## Finding the biaxial strain in its plane that gives PbSe (single layer) the right electron affinity

The question is which biaxial strain in its plane gives PbSe (single layer) an electron affinity of 3.367 eV, within a tolerance of 0.010 eV. Each step is a calculation with PBEsol, carried out in GPAW. Because runs can only be performed at 0, +1.2, +2.4 and +4.8 %, the question comes down to choosing among these settings.

A first calculation at 0 % yields 3.290 eV.

Since the opening run was already at an extreme setting and fell short, the search could only move in one direction from there. It turned next to +1.2 %, which yields 3.365 eV. This is within the tolerance of the target value, so no further runs are needed.